Pressure required for a chosen lattice parameter a in H9C14NO (P2_1/c)

At what pressure does the lattice parameter a of H9C14NO (P2_1/c) reach 21.0301 Å, within 0.0200 Å? We answer this with optPBE-vdW calculations in VASP. Only 0, 1.5, 3, 4.5 and 6 GPa can be used as settings for the runs.

At 0 GPa the result is 21.3315 Å.

Pressure usually shortens the lattice parameters, as is well established. With the value too high, the search moves to 3 GPa and obtains 21.0862 Å.

The result moved towards the target without reaching it. Going further, to 4.5 GPa, gives 20.9924 Å.

The target of 21.0301 Å is bracketed by 3 GPa and 4.5 GPa, which sit next to each other among the settings. Neither result is within the tolerance. 4.5 GPa is the nearer, at 20.9924 Å, and a straight line between the two reaches the target at about 3.9 GPa.